This section searches for the strain along [0001] under uniaxial stress at which SiO2 (P3_121) has a volume per atom of 13.219 Å³, within 0.020 Å³. The runs use SevenNet-l3i5 in SevenNet. Results are available for -2, -1, 0, +1 and +2 %, and nowhere in between.

At 0 %, the starting run gives 13.417 Å³.

So far the result is too high, and stretching a crystal usually gives it more volume. This points to -2 % as the next setting. It gives 13.210 Å³.

With the target of 13.219 Å³ met within the tolerance, the search ends.